# GaBP2 (P-4m2): share of P replaced by Sb for a specified volume per atom

This search finds the share of P replaced by Sb for which GaBP2 (P-4m2) reaches a volume per atom of 21.55 Å³, with a tolerance of 0.40 Å³. Runs use PBE in VASP 6.6.1. The available settings are limited to 0, 25, 50, 75 and 100 %. No other values can be run.

The search begins at 0 %, with a result of 15.90 Å³. The opening run at the end of the available range fell short of the target. With one side excluded, 50 % is tried next. It gives 19.34 Å³. A linear estimate from the last two runs puts the target at about 82 %. The run at 75 %, the closest setting, gives 21.48 Å³. This is close enough to 21.55 Å³. The search is complete.